The aim is the share of As replaced by N at which the maximum zone-centre vibration frequency of GaAs (zinc blende) comes to 276.5 cm⁻¹, within 20.0 cm⁻¹. The runs use PBEsol in VASP 6.6.1. Calculations are available only at 0, 50, 75 and 100 %.

A first calculation at 50 % returns 456.4 cm⁻¹. This is too high, and a single run does not show which way to go. A second run at 75 % gives 518.5 cm⁻¹.

Wrong direction. The run at 0 %, on the other side, gives 262.5 cm⁻¹. The value falls within the tolerance, and no further runs are needed.